HfV4Se5S5 (P3m1): finding the pressure that gives the wanted lattice parameter a

At which pressure does the lattice parameter a of HfV4Se5S5 (P3m1) come to 3.2745 Å, within 0.0030 Å? We run PBE+D3(BJ) calculations in GPAW to find out. At present the workflow accepts just the settings 0, 1, 2 and 4 GPa.

We begin with a run at 0 GPa, which gives 3.3450 Å.

The current value is too high, and pressure usually shortens the lattice parameters. The next run therefore uses 1 GPa and returns 3.3244 Å.

The last two runs define a straight line that meets the target at roughly 3.4 GPa. We take 4 GPa, the nearest available setting, and obtain 3.2763 Å.

This is within the tolerance, so the search ends.